The target is a volume per atom of 14.81 Å³ for N (Pa-3), within 0.30 Å³, and the setting to find is the pressure. The runs used HSE06+D3 in VASP. The available settings for runs are 0, 1.5, 3 and 4.5 GPa, and no others.

Starting at 1.5 GPa gives 17.58 Å³. The value so far is too high. Since pressure lowers the volume per atom, the next run was 3 GPa, which gave 15.97 Å³.

Drawing a straight line through the last two results puts the target near 4.1 GPa. I ran the nearest setting, 4.5 GPa, and got 14.85 Å³. This lies within the tolerance of the target, which ends the search.

All runs described above are listed below in the order they were made.

| pressure (GPa) | volume per atom (Å³) |
|---|---|
| 1.5 | 17.58 |
| 3 | 15.97 |
| 4.5 | 14.85 |